**A search of crystals of space group R3 for a target band gap**

We wish to identify which of 12 crystals of space group R3 comes within 0.100 eV of a band gap of 3.340 eV. Each candidate is calculated separately in GPAW with PBE. The geometry of each crystal was fixed in advance by a relaxation with LDA.

Before we begin, we collect the known values of mean atomic mass for all candidates in a table.

```json
[
  {"candidate": "Li2NbSbO6", "mean atomic mass (u)": 32.5},
  {"candidate": "Al3InO6", "mean atomic mass (u)": 29.2},
  {"candidate": "Co3NiSi4", "mean atomic mass (u)": 43.5},
  {"candidate": "Fe3RuC4", "mean atomic mass (u)": 39.6},
  {"candidate": "Al2GaInS6", "mean atomic mass (u)": 43.1},
  {"candidate": "ScIn3O6", "mean atomic mass (u)": 48.5},
  {"candidate": "Al2GaInO6", "mean atomic mass (u)": 33.5},
  {"candidate": "Al2GaInSe6", "mean atomic mass (u)": 71.2},
  {"candidate": "Si3Ge3N8", "mean atomic mass (u)": 29.6},
  {"candidate": "Mn3FeSi4", "mean atomic mass (u)": 41.6},
  {"candidate": "Hf3Si3N8", "mean atomic mass (u)": 52.3},
  {"candidate": "LaScAlBiO6", "mean atomic mass (u)": 51.6}
]
```

Earlier results for crystals of space group R3 show that those with a higher mean atomic mass mostly have a smaller band gap. We use this trend to guide our choice.

Our starting candidate is Al2GaInS6, whose band gap is found to be 1.857 eV. Since the value is too low, the next candidate should have a lower mean atomic mass. We take Li2NbSbO6 (32.5 u) and find 3.170 eV. From a straight line through the last two results we estimate a mean atomic mass of about 31.1 u. The best match among the remaining crystals is Si3Ge3N8 (29.6 u), for which we find 3.318 eV. This is the crystal we were looking for, and the search ends here after three runs.